Of 13 crystals that contain aluminium, we looked for one with a density of 8.4 g/cm³ to within 0.2 g/cm³, calculating the density with PBEsol+D3(BJ) in VASP 6.6.1 for one candidate at a time.

The mean atomic mass was already known for each candidate and is listed below.

| candidate | structure | mean atomic mass (u) |
|---|---|---|
| AlP | zinc blende | 28.98 |
| AlNi3 | Cu3Au type | 50.77 |
| AlN | wurtzite | 20.49 |
| Al2O3 | P-3m1 | 20.39 |
| Al2Pt | antifluorite | 83.01 |
| TiAl | WC type | 37.42 |
| Al2Cu | P4/mmm | 39.17 |
| AlSn | WC type | 72.85 |
| TiAl | CsCl type | 37.42 |
| MgAl2C2 | P-3m1 | 20.46 |
| Ti3Al | P-6m2 | 42.65 |
| AlN | rock salt | 20.49 |
| AlRh | CsCl type | 64.95 |

For crystals that contain aluminium, a higher mean atomic mass had mostly come with a higher density in earlier results, so the search followed that trend.

The search began with AlN (rock salt), at 4.2 g/cm³. This was too low, so the next candidate had a higher mean atomic mass: AlRh, at 64.95 u. It gave 8.5 g/cm³. This crystal was the one sought, which ended the search.